What strain along [0001] under uniaxial stress puts the transverse strain of SrGaCu2 (R-3m) at -0.069 %? Within 0.007 % is good enough. We try settings one by one with PBEsol in VASP 6.6.1. We can't pick any setting we like. We can run at -1, -0.5, +0.5 and +1 %, and only there.

First run: -1 %. Result: 0.074 %.
The last value was too high. We know a crystal that is stretched in one direction usually shrinks across it. That tells us the side to search. -0.5 % is next, and it gives 0.035 %.
A linear estimate from the last two runs says about +0.83 %. Closest available is +1 %. It gives -0.067 %.
That is inside the tolerance. We end the search after three runs.